### Finding a wanted band gap among crystals that contain scandium

One candidate at a time, r2SCAN runs in GPAW look for a crystal among 13 crystals that contain scandium with a band gap of 1.27 eV, within 0.10 eV. All crystal structures had been relaxed with another method, PBE, before these runs. Below, the mean atomic mass of each candidate, known in advance.

```
candidate   structure  mean atomic mass (u)
Sc2GeS4         I-4m2                 41.54
ScAlGaN3         P3m1                 30.61
LuScO3            R32                 53.58
ScGaN2             Cm                 35.67
ScAlInN3         P3m1                 38.13
Sc2AlInN4          Cm                 35.97
ScAl2Ga2N5         P1                 30.84
ScAlSb2          P3m1                 78.86
ScGa3Cu4O8      P-3m1                 39.77
ScAl2GaN4          Pm                 28.08
ScCuSi          P-62m                 45.53
RbScFeN2        P-4m2                 42.86
ScInCu2       Heusler                 71.72
```

Among crystals that contain scandium, those whose mean atomic mass is higher have mostly shown a smaller band gap in earlier results. The search uses this as a guide. The search starts with LuScO3, which gives 4.83 eV. To come down, the next choice is ScAlSb2, whose mean atomic mass of 78.86 u is higher. It gives 1.23 eV. This crystal is the one the search was looking for.